Calculations with PBEsol in the unnamed plane-wave code are used to find the share of Bi replaced by Sc that brings the mean nearest-neighbour distance of Bi2SeO2 (I4/mmm) to 2.362 Å within 0.010 Å. Only the following settings can be evaluated: 0, 25, 50, 75 and 100 %.

An initial run is made at 75 % and gives 2.285 Å. The result lies below the target. To establish the direction, a second run is carried out at 25 %, which yields 2.361 Å. The result agrees with the target of 2.362 Å within the tolerance, so no further runs are needed.